# Target volume per atom of HfTi2WO8 (Pm) reached through the strain along [100] under uniaxial stress

For HfTi2WO8 (Pm), the strain along [100] under uniaxial stress giving a volume per atom of 11.17 Å³ (within 0.01 Å³) is determined by a series of r2SCAN runs in VASP 6.6.1. No settings other than -4.5, -3, -1.5 and 0 % were considered in the runs.

A first run at -3 % gives 11.11 Å³.

So far the value is too low. -1.5 % is tried next, since stretching a crystal usually gives it more volume. It gives 11.16 Å³. The target of 11.17 Å³ is met at -1.5 %, with 11.16 Å³, after two runs.